### A target volume per atom among crystals that contain sulfur

Target: a volume per atom of 20.5 Å³, give or take 0.4 Å³. Candidates: 13 crystals that contain sulfur. Method: PET-MAD-S 1.6+D3(BJ) in UPET 0.3.1, one crystal per run.

Each candidate with its mean atomic mass, which we already have:

| candidate | mean atomic mass (u) |
|---|---|
| Bi4S4Br3Cl (Pm) | 103.3 |
| Mo2TeS3 (P2_1/m) | 69.3 |
| CaBiS2F (P4/nmm) | 66.4 |
| MgCdS2 (P3m1) | 50.2 |
| ScCuS2 (I-42d) | 43.2 |
| BeGeS3 (R3m) | 35.6 |
| Hf2Se3S (P3m1) | 104.3 |
| Hf2Se3S (Cm) | 104.3 |
| H2C3S2 (P2_1/c) | 14.6 |
| MgS (P6_3mc) | 28.2 |
| WS2 (R3m) | 82.7 |
| Sr2ZnS3 (Pnma) | 56.1 |
| In4Se3S (P3m1) | 91.0 |

In earlier results for crystals that contain sulfur, mean atomic mass and volume per atom mostly rise together: a higher mean atomic mass, a larger volume per atom. That tells us where to look.

First candidate: BeGeS3. Its volume per atom comes out at 19.1 Å³. Too low. So next a crystal with a higher mean atomic mass: ScCuS2, whose mean atomic mass is 43.2 u. It gives 20.5 Å³. With 20.5 Å³, ScCuS2 is within the tolerance. Done after two runs.